The question is which of 8 films with (010) faces that contain sulfur has an ionisation energy within 0.060 eV of 6.350 eV. Calculations with PBE in GPAW are made for one candidate after another. For each candidate, the mean nearest-neighbour distance is available from earlier calculations. The table that follows gives these values.

| candidate | crystal structure | film | mean nearest-neighbour distance (Å) |
|---|---|---|---|
| Ge2TeS(010) | Cm | 12.1 Å | 2.5284 |
| ZrHfSO3(010) | – | 10 Å, S at the surface | 2.1819 |
| Au2S3(010) | Fdd2 | 10.8 Å | 2.3507 |
| Pb3TeSeS(010) | Imm2 | 9.5 Å | 2.9528 |
| BeCd2Se2S(010) | Imm2 | 6.1 Å | 2.3633 |
| Ge4SnTe4S(010) | Cm | 6.3 Å | 2.6488 |
| Li4SiGeS6(010) | Cm | 5.9 Å | 2.2397 |
| NaBiS2(010) | Fdd2 | 8.8 Å | 2.6733 |

Among films with (010) faces that contain sulfur, a larger mean nearest-neighbour distance mostly goes with a lower ionisation energy, as earlier results show. The search uses this to choose the next candidate.

1. Beginning with Au2S3(010), the calculated ionisation energy is 5.185 eV.
2. A result that is too low calls for a smaller mean nearest-neighbour distance. The candidate ZrHfSO3(010) has 2.1819 Å. It yields 6.985 eV.
3. Line through the last two results: mean nearest-neighbour distance ≈ 2.2414 Å. Nearest candidate left is Li4SiGeS6(010) at 2.2397 Å. It gives 5.753 eV.

The search closes here without a result. The rule that guided it, applied to the values obtained, calls for a mean nearest-neighbour distance from 2.1819 Å to 2.2397 Å. No untried candidate lies in that range. Of the crystals computed, Li4SiGeS6(010) came closest, with 5.753 eV.